Among 12 crystals of space group Amm2, one is sought whose volume per atom is 10.5 Å³, within 0.6 Å³. Each candidate is calculated in turn, using rVV10 in the unnamed code.

The candidates and their known values of mean atomic mass are shown below.

```
candidate  mean atomic mass (u)
MgSn3O4                      56
GaBPN                        31
WMoO6                        47
InB3N4                       25
Tl2ICl                      143
B2SbN                        39
GaInBN3                      40
B2AsN                        28
AlB2Sb3                      69
ScB2N3                       18
B2PN                         17
AlB2N3                       15
```

The choice is guided by earlier results. For crystals of space group Amm2, those with a higher mean atomic mass mostly show a larger volume per atom. The search starts with WMoO6. It gives 12.8 Å³. This lies above the target. A crystal with a lower mean atomic mass is tried next: GaInBN3, at 40 u. The result is 13.1 Å³. This is further from the target than before, although the rule of thumb said otherwise. The case of GaInBN3 shows that the mean atomic mass is not all that counts. The search goes on. As the result exceeds the target, the next candidate should have a lower mean atomic mass. B2AsN, with 28 u, gives 14.0 Å³. Against the rule of thumb, B2AsN moved the result away from the target. So the mean atomic mass is only a rough guide. The search goes on. Since the last result was too high, a candidate with a lower mean atomic mass was taken. For AlB2N3 (15 u), 10.6 Å³ was obtained. This is the crystal that was looked for. The search ends here.